The question is at which biaxial strain in the (0001) plane the maximum zone-centre phonon frequency without LO shift of Bi2S3 (R-3m) reaches 274.70 cm⁻¹, within 0.80 cm⁻¹. Calculations with PET-MAD-S 1.6+D3(BJ) in UPET 0.3.1 answer it. Runs are available only at the following settings: -1.5, -0.75, 0, +0.75 and +1.5 %.

The search starts at +0.75 %. The value there is 270.82 cm⁻¹. The value is too low. One run gives no direction. The second run, at 0 %, yields 274.89 cm⁻¹. This lies within the tolerance, and the search ends.